The task is to pick out, among 11 crystals that contain silicon, one with a band gap of 6.285 eV, within 0.200 eV. Each candidate is calculated in turn with TPSS in VASP. The crystal structures used here had previously been brought to equilibrium with PBEsol. Each candidate comes with a known mean atomic mass, collected in the table below.

```
candidate     structure  mean atomic mass (u)
CoNiRuSi6          Imm2                    43
Si5GeN8             I-4                    23
Si2SnPbO8            Pm                    43
HfSi5N8             I-4                    31
TaSi4C5             R3m                    35
SiSn          CsCl type                    73
ZrTi3Si4           Pmm2                    43
Mg2Zn2SiGeO8         Cm                    29
SnSiO3              R-3                    39
SiO2           I4_1/amd                    20
HfBeSi         P6_3/mmc                    72
```

Past results for crystals that contain silicon suggest that a higher mean atomic mass mostly comes with a smaller band gap. The search leans on that tendency when picking candidates. The calculation begins with Mg2Zn2SiGeO8 and returns 2.300 eV. Being too low, the result points towards a lower mean atomic mass, so SiO2 is tried next. Its mean atomic mass is 20 u, and it yields 6.327 eV. With that, the target of 6.285 eV is met within the tolerance, and the search has found its crystal after two runs.